### Finding a given transverse speed of sound among crystals of space group P31m

This entry searches 11 crystals of space group P31m for one whose transverse speed of sound is 3.421 km/s to within 0.100 km/s. Candidates are calculated one after another with PET-OMat-S+D3(BJ), using UPET 0.3.1.

The table below lists the mean nearest-neighbour distance for each candidate, taken from earlier calculations.

```
candidate      mean nearest-neighbour distance (Å)
AlGa9In2N12                                  1.955
MgZn3Be2Se6                                  2.329
Cd6TeSe2S3                                   2.584
Zr2TiZn3N6                                   2.012
MgCd6Hg5Te6S6                                2.630
Cd6TeS5                                      2.560
Mg3SiSn2N6                                   1.907
Mg3Zn3Te5Se                                  2.617
Hg6TeS5                                      2.585
Mg3Si2SnN6                                   1.843
MgSn2I3Br3                                   2.849
```

Within crystals of space group P31m, previous results suggest that a larger mean nearest-neighbour distance usually comes with a lower transverse speed of sound, so the mean nearest-neighbour distance serves as a guide.

First to be calculated is AlGa9In2N12, which comes out at 4.023 km/s. That is too high, so a crystal with a larger mean nearest-neighbour distance is chosen next: Zr2TiZn3N6, whose mean nearest-neighbour distance is 2.012 Å. It gives 3.352 km/s. This meets the target of 3.421 km/s within the tolerance, so this crystal is the match, after two runs.